What we set out to find was the thickness of a film with (11-20) faces that brought the surface energy of BN (wurtzite) to 2.285 J/m² within 0.005 J/m², using r2SCAN calculations in the unnamed plane-wave code. Only the settings 5.1, 7.7, 10.2 and 12.8 Å are admissible for the calculations.

To begin with we ran at 10.2 Å, and the result was 2.388 J/m². Since the result was too high and one run said nothing about the direction, the next run went at 5.1 Å. It came out at 2.285 J/m². That fell inside the tolerance, and we were done after two runs.